For Al4C3 (R-3m), we are looking for the biaxial strain in the (0001) plane that gives a mean nearest-neighbour distance of 1.9688 Å within 0.0005 Å. Each run is a PBEsol calculation in Quantum ESPRESSO. For now, the set of settings we can run is limited to -0.5, 0, +0.5 and +1 %.

At 0 %, the starting point, the result is 1.9652 Å.

Our current value is too low, and stretching a crystal usually moves its atoms apart. That tells us which side to search, so the next setting was +0.5 %, giving 1.9688 Å.

That does it. At +0.5 % the result is 1.9688 Å, which meets the target of 1.9688 Å, after two runs in total.